### A search through films with (101) faces for a wanted ionisation energy

Which of 13 films with (101) faces has an ionisation energy of 6.75 eV, within 0.20 eV? To answer this, the ionisation energy was calculated one candidate at a time using PBEsol in the unnamed plane-wave code.

The following table summarises the band gap of each candidate as known from earlier calculations.

| candidate | crystal structure | film | band gap (eV) |
|---|---|---|---|
| NaMgAs(101) | P4/nmm | 11.2 Å | 0.508 |
| ZrSiO4(101) | I4_1/a | 12.9 Å | 3.622 |
| LaZnPO(101) | P4/nmm | 3.6 Å | 1.789 |
| YVO4(101) | I4_1/a | 9.1 Å | 3.011 |
| GeO2(101) | P4_12_12 | 8.2 Å | 3.266 |
| ZnGa2S4(101) | I-42m | 4.6 Å | 2.112 |
| Bi2TeO2(101) | I4/mmm | 11.4 Å | 0.575 |
| ScVO4(101) | I4_1/a | 4.4 Å | 3.228 |
| HfO2(101) | P4_2/nmc | 8.8 Å | 4.213 |
| Ba3Lu2O6(101) | I4/mmm | 8.4 Å | 2.727 |
| Ge3S2O4(101) | – | 7 Å, S at the surface | 1.038 |
| MgTaNbO6(101) | P-42_1m | 8.4 Å | 2.859 |
| SrAlGaS4(101) | P4/nbm | 9.2 Å | 2.435 |

The choice of candidates was guided by earlier results for films with (101) faces, which show that those with a larger band gap mostly have a higher ionisation energy as well.

I started with NaMgAs(101), and its ionisation energy comes out as 4.83 eV. This is too low, so the next candidate should have a larger band gap: ZnGa2S4(101), with a band gap of 2.112 eV, which gives 6.31 eV. A straight line through the last two results puts the target at a band gap of about 2.589 eV. Of the remaining candidates, Ba3Lu2O6(101) comes closest with 2.727 eV, and it gives 4.16 eV. Contrary to the rule of thumb, the result for Ba3Lu2O6(101) went away from the target, showing that the band gap is not all that counts, and so the search carries on. Since the result is too low, I chose a crystal with a larger band gap next, namely HfO2(101) (4.213 eV), and it gives 6.81 eV. This meets the target of 6.75 eV within the tolerance, so the search ends with this crystal after four runs.